Crystals of space group Pmn2_1: crystal with a given band gap

Task: among 11 crystals of space group Pmn2_1, find one with a band gap of 3.94 eV (tolerance 0.20 eV). Method: HSE06@PBE, in GPAW, one candidate per run. All structures were first relaxed with PBE. The table gives the known mean atomic mass of each candidate.

| candidate | mean atomic mass (u) |
|---|---|
| CsClO3 | 43.27 |
| ZrGeO4 | 37.98 |
| InHO2 | 36.96 |
| Al2SbAs | 62.66 |
| HfMoO5 | 50.63 |
| NbAsO4 | 38.64 |
| HgSO4 | 49.44 |
| GaHO2 | 25.68 |
| AlHO2 | 15.00 |
| Ca2Zr2SO5 | 37.47 |
| GeSnO4 | 42.56 |

Trend for crystals of space group Pmn2_1 from earlier results: higher mean atomic mass, mostly smaller band gap. The candidates are chosen accordingly.

Run 1, CsClO3: 6.97 eV. Too high. Next candidate, higher in mean atomic mass: Al2SbAs (62.66 u), with 1.53 eV. The linear estimate for the mean atomic mass is about 54.07 u, and of the remaining candidates HfMoO5 comes nearest, with 50.63 u. It gives 2.44 eV. Too low, so a crystal with a lower mean atomic mass is next: HgSO4, with mean atomic mass 49.44 u. It gives 3.16 eV. The search stops here with no crystal found for the target of 3.94 eV. By the rule of the search and the results so far, the mean atomic mass must lie between 43.27 u and 49.44 u, but every untried candidate lies outside this range. The closest result was that of HgSO4, 3.16 eV. Total: four runs.